Search over pressure for a wanted band gap of W3MoSe8 (Pmm2)

Calculations with PBE+D3(BJ) in VASP were used to find the pressure at which W3MoSe8 (Pmm2) has a band gap of 0.70 eV, within 0.01 eV. No runs can be made at settings other than 0, 1.5, 3 and 6 GPa.

A first run was made at 0 GPa and gave 0.81 eV.
Since the first run already used an extreme setting and its value came out too high, the search could only continue in one direction. The next run was made at 1.5 GPa, which gave 0.72 eV.
The last step went the right way but not far enough, so 3 GPa, further on, was run next. It gave 0.65 eV.
The target of 0.70 eV could not be met within the tolerance. It falls between the results for 1.5 GPa and 3 GPa, two neighbouring settings, and of these 1.5 GPa is closer, with 0.72 eV. Interpolating linearly between the two results places the target at about 1.9 GPa.